The biaxial strain in the (0001) plane at which the minimum direct gap of Ga4TeSe3 (P3m1) attains 0.87 eV, to within 0.02 eV, is to be determined. For this purpose, calculations are carried out with G0W0@PBE using VASP 6.6.1. Relaxation of the crystal structures had been carried out with PBE+D3(BJ) before the present calculations were made. The settings open to calculation are restricted to -0.5, 0, +0.5 and +1 %.

The starting point is 0 %, for which 1.20 eV is found.

The value obtained is too high. To establish which way to go, a further run is carried out at -0.5 %, which yields 1.34 eV.

A straight line drawn through the last two points meets the target at about +1.18 %. The next run is carried out at the nearest available setting, +1 %, with the result 0.87 eV.

This is within the tolerance, and the search ends.